Finding the biaxial strain in the (100) plane at which ZrPbSeO2 (P4mm) reaches a target density

For ZrPbSeO2 (P4mm), which biaxial strain in the (100) plane brings the density to 6.639 g/cm³? We accept a result within 0.020 g/cm³. Calculations are done with PBE, using CP2K. Runs are possible only at -2, -1, 0, +1 and +2 %.

The search begins at 0 %, where the value is 6.726 g/cm³.

So far the value is too high. Physics helps here: stretching a crystal usually lowers its density. The next run therefore uses +2 % and gives 6.567 g/cm³.

From the last two runs, a linear estimate gives about +1.1 %. The closest setting we can use is +1 %. This gives 6.646 g/cm³.

The tolerance is met, and no further run is needed.